Which of 16 crystals of space group I-4 has a formation energy of -0.52 eV/atom, within 0.10 eV/atom? The formation energy is calculated for one candidate at a time, with PBEsol in VASP. The following table gives the volume per atom of each candidate. All values come from earlier calculations.

```
candidate    volume per atom (Å³)
Zn2SiGeSb4                  27.64
In2CuAgS4                   22.24
In2CuAgSe4                  25.67
In2CuAgTe4                  31.26
Hf2SiGeO8                    9.90
AlHgBiTe4                   34.24
MgZn4O5                     11.84
Hg2GeSnAs4                  26.69
ZrHfTiGeO8                  10.42
Li2CuPS4                    18.25
Ba2WTeO8                    16.54
CdAgAuSiSe4                 24.92
MgCu2SiTe4                  27.27
BPS4                        18.50
In2HgS4                     25.25
CsLaAu4O8                   14.82
```

The search relies on earlier results for crystals of space group I-4. In these, the formation energy is mostly higher where the volume per atom is larger. Candidate 1 is CdAgAuSiSe4. The calculated formation energy is -0.25 eV/atom. The value is too high, so the search moves to a smaller volume per atom. In2CuAgS4 has 22.24 Å³, and its result is -0.47 eV/atom. This is the crystal that was looked for. The search ends here.